At what biaxial strain in the (001) plane does the volume per atom of RuO2 (rutile) come to 10.9 Å³, within 0.1 Å³? To answer this, we carried out GFN1-xTB calculations with tblite 0.8.0. The setting can take only the values -2.4, -1.2, 0, +1.2 and +2.4 %, and no other values were available for the calculations.

A first run at 0 % gives 10.6 Å³. At this point the value is too low. It is known that stretching a crystal usually gives it more volume. Following this, we chose +2.4 %, which gives 10.9 Å³. With 10.9 Å³ at +2.4 %, the target is met, after two runs.